### Search over biaxial strain in the (0001) plane for the wanted minimum direct gap of Ge3N4 (P31c)

For Ge3N4 (P31c), we are looking for the biaxial strain in the (0001) plane that gives a minimum direct gap of 4.15 eV within 0.02 eV. Each run is an HSE06@PBE calculation in GPAW. All geometries come from an earlier relaxation with LDA. Runs are only possible at -0.5, 0, +0.5 and +1 %.

Starting from 0 %, we get 4.03 eV.

This falls short of the target, and a single run gives no direction, so we added a run at +0.5 %. The result is 3.91 eV.

Drawing a straight line through the last two results puts the target near -0.50 %. We ran the closest available setting, -0.5 %, and got 4.15 eV.

This meets the target of 4.15 eV within the tolerance, and the search is finished.